The search concerns 14 crystals of space group Pmm2. The aim is to find one with a mean nearest-neighbour distance of 2.56 Å ± 0.04 Å, calculating the candidates one at a time with PET-OMAD-S in UPET. Listed below is the mean atomic mass, already available, for each candidate.

```
candidate     mean atomic mass (u)
KScTeS                          61
NbReP2                          85
Al2Ga4AsP5                      47
GaSb3As3P                       86
AlGa3SbAs3                      73
Ag3Au3Sn2                      144
MgZr2PbS6                       61
TaSiC2                          58
Al2B2PN3                        19
TaMoSnC                        102
ScAgTeS                         78
Zr2WMoSi4Ge4                    72
InBAsP                          58
ZrSnPb2O6                       72
```

Previous results for crystals of space group Pmm2 relate the two properties. Those with a higher mean atomic mass mostly have a larger mean nearest-neighbour distance, and this directs the choice.

For the first candidate, Ag3Au3Sn2, the calculated mean nearest-neighbour distance is 2.86 Å. A value above the target calls for a lower mean atomic mass. The choice is GaSb3As3P, whose mean atomic mass is 86 u, and its result is 2.58 Å. This crystal fulfils the condition. The search ends after two runs.